We ask which of 12 films that contain sulfur has an electron affinity of 4.750 eV, within 0.050 eV. We compute the electron affinity for one candidate at a time with PBEsol in VASP 6.6.1.

For each candidate, the band gap is known from previous calculations. These values are shown below.

| candidate | crystal structure | film | band gap (eV) |
|---|---|---|---|
| Sn2PbS3(11-20) | P-3m1 | 4.1 Å | 1.40 |
| GaCu2BS4(100) | I-4 | 7.6 Å | 1.24 |
| CdS(11-20) | wurtzite | 8.2 Å | 1.87 |
| Ge2SnS3(11-20) | P3m1 | 5.8 Å | 0.47 |
| Ga4CdAs4S(11-20) | R3m | 8.0 Å | 1.21 |
| Be2Cd3TeS4(100) | I-4m2 | 7.7 Å | 0.66 |
| LiInS2(11-20) | R3m | 5.6 Å | 2.17 |
| TiSnS4(110) | Imma | 12.5 Å | 0.44 |
| GaInS2(100) | Pmn2_1 | 7.6 Å | 1.04 |
| K2S(111) | antifluorite | 12.7 Å | 2.16 |
| Cd3TeSeS(010) | Cm | 4.3 Å | 2.02 |
| OsS2(001) | Pa-3 | 11.2 Å | 0.39 |

Among films that contain sulfur, those with a larger band gap mostly have a smaller electron affinity, according to earlier results. The search uses this trend. The first candidate is GaCu2BS4(100). Its electron affinity comes out as 4.154 eV. The result is too low. We therefore pick a crystal with a smaller band gap: GaInS2(100), at 1.04 eV. It gives 4.734 eV. The target, 4.750 eV, is thus met by this crystal. In total the search took two runs.